# ZnHgTeSe (P3m1): setting the band gap by thickness of a film with (11-20) faces

The question is which thickness of a film with (11-20) faces brings the band gap of ZnHgTeSe (P3m1) to 1.716 eV, within 0.030 eV. Calculations with r2SCAN in GPAW 26.7.0 answer it. The available settings are 6.5, 8.6, 10.8 and 12.9 Å. No others can be run.

Run one is at 10.8 Å. It gives 1.192 eV. The value falls short of the target. One run cannot show which way to go. A second run at 6.5 Å gives 1.704 eV. This meets the target of 1.716 eV within the tolerance. The search stops after two runs.